The question here is which pressure gives BN (wurtzite) a lattice parameter c of 4.190 Å, within 0.002 Å. We calculate the lattice parameter c with PET-MAD-S 1.6, using UPET. We can only run the calculations at 0, 3, 6 and 9 GPa.

We begin with a run at 0 GPa, which gives 4.211 Å. The current value is too high, and pressure usually shortens the lattice parameters. The next setting is therefore 6 GPa. It returns 4.189 Å. Since the value is within the tolerance, the search ends. If we interpolate between the runs, we find that exactly 4.190 Å lies at about 5.73 GPa.